### Step by step: choosing the biaxial strain in the (10-10) plane for a wanted strain normal to the plane in Hf3N2 (R3m)

Using CHGNet 0.3.0 in the chgnet package, we will search for the biaxial strain in the (10-10) plane at which the strain normal to the plane of Hf3N2 (R3m) comes to -1.9 %, allowing a deviation of 0.2 %. For this question, the allowed settings are -1.6, -0.8, +0.8 and +1.6 %. A run at any other setting is not possible.

The first calculation, at -1.6 %, gives 2.1 %.

So far the value is too high. Since a crystal that is stretched in a plane usually gets thinner across it, the next setting should lie on the side this points to, so we try +0.8 %. It gives -0.9 %.

From the last two runs, a linear estimate puts the target at roughly +1.60 %. We take +1.6 %, the nearest available setting, and obtain -1.8 %.

That is within the tolerance of the target, so the search is finished.